We want a crystal among 15 crystals of space group P1 whose Debye temperature is 211.36 K to within 20.00 K. Each candidate is calculated separately with MACE-MPA-0 in MACE 0.3.16. Known values of mean atomic mass for all candidates:

```
candidate,mean atomic mass (u)
MgZnCd2Te2Se2,91
Sc3AlGa4O12,32
Na2Ga2SiGe3O12,31
Zn4Si3GeN8,33
Si3CO8,19
Si2GeSn3O12,38
Ga5SbAs2N2,65
ZnCd2Hg3Te6,138
ZrTiV2O8,31
Al2Ga4As5P,62
MgZnCd2TeSe3,85
ZnCd3Si2Ge2O12,40
ZrSiGeSnO8,37
AlGa3InBP6,46
Cs4Na3LiSi2O8,44
```

The choice follows a trend from earlier results for crystals of space group P1: where the mean atomic mass is higher, the Debye temperature is mostly lower.

1. We begin with Al2Ga4As5P. Its Debye temperature comes out as 329.37 K.
2. Since the value exceeds the target, we pick MgZnCd2TeSe3, with a higher mean atomic mass of 85 u. Its result is 198.88 K.

That matches the target of 211.36 K, and the search among the crystals stops here.